I ask which of 9 crystals that contain magnesium has a basal-plane Drude plasma energy of 7.783 eV, within 0.200 eV, and calculate the basal-plane Drude plasma energy for one candidate at a time with PBEsol in the unnamed code. From earlier calculations, the candidates have the Fermi velocities shown here.

```
candidate         mean Fermi velocity (×10⁵ m/s)
MgPd3 (I4/mmm)                             2.816
MgAu (P4/nmm)                              9.522
MgCu2 (P6/mmm)                            10.217
SrMgGe (P-6m2)                             2.903
MgZr3 (I4/mmm)                             2.642
MgNbPt2 (P4/mmm)                           6.054
MgB2 (P6/mmm)                              8.490
MgZn2Cu (P4/mmm)                          10.947
MgTaPt2 (P4/mmm)                           6.460
```

I choose candidates with the help of earlier results for crystals that contain magnesium: in these, the Fermi velocity and the basal-plane Drude plasma energy mostly rise together, so a higher Fermi velocity points to a higher basal-plane Drude plasma energy.

1. For MgZn2Cu, the first candidate, the result is 8.037 eV.
2. To bring the value down I take MgCu2, whose Fermi velocity of 10.217 ×10⁵ m/s is lower. It yields 8.661 eV.
3. Contrary to the rule of thumb, MgCu2 lands further from the target. The Fermi velocity evidently does not decide everything, and the search goes on. Since the result lies above the target, I choose a candidate with a lower Fermi velocity. It is MgAu (9.522 ×10⁵ m/s), and the result is 7.917 eV.

This is the crystal I was looking for.